A crystal with the chosen change in volume per atom among point defects in crystals that contain mercury

Of 9 point defects in crystals that contain mercury, I want the one whose change in volume per atom is -1.120 %, within 0.100 %. Calculations with r2SCAN in VASP are done for one candidate at a time.

Below, the candidates are listed with their distance to the site's neighbours, taken from earlier calculations.

| candidate | crystal structure | defect | mean distance to neighbours (Å) |
|---|---|---|---|
| LiHg | CsCl type | Ag-doped, cell of 32 atoms | 2.826 |
| ZnHgS2 | Cm | 16.7% Al | 2.275 |
| Hg8Te7Se | Pmm2 | 12.5% Al | 2.701 |
| ZnCd2Hg3Se6 | Cm | 8.33% Cl | 3.007 |
| Hg2Pt | P4/mmm | Ag-doped, cell of 24 atoms | 2.859 |
| HgPt2Se3 | P-3m1 | In-doped, cell of 36 atoms | 2.683 |
| ZnHgTeSe | R3m | Cu-doped, cell of 28 atoms | 2.464 |
| CdHg2Te3 | P3m1 | Sb-doped, cell of 24 atoms | 2.745 |
| Cd3Hg3TeSe5 | P3m1 | 16.7% In | 2.842 |

For point defects in crystals that contain mercury, those whose distance to the site's neighbours is larger have mostly had a change in volume per atom that is larger as well, according to earlier results. That guides which candidate comes next. First candidate: Sb-doped CdHg2Te3, with a change in volume per atom of -0.664 %. Above target. The next choice is Hg8Te7Se with 12.5% Al, with a smaller distance to the site's neighbours of 2.701 Å, giving -0.404 %. Hg8Te7Se with 12.5% Al does not follow the rule of thumb: its result moved away from the target. So distance to the site's neighbours is not the whole story. The search goes on. Since the value is too high, a smaller distance to the site's neighbours is needed. In-doped HgPt2Se3 has 2.683 Å and gives 1.858 %. The result for In-doped HgPt2Se3 goes against the guide, so distance to the site's neighbours cannot be the only factor. The search continues from here. Since the value is too high, a smaller distance to the site's neighbours is needed. ZnHgS2 with 16.7% Al has 2.275 Å and gives -1.079 %. With this, the crystal that meets the target of -1.120 % is found, and the search ends.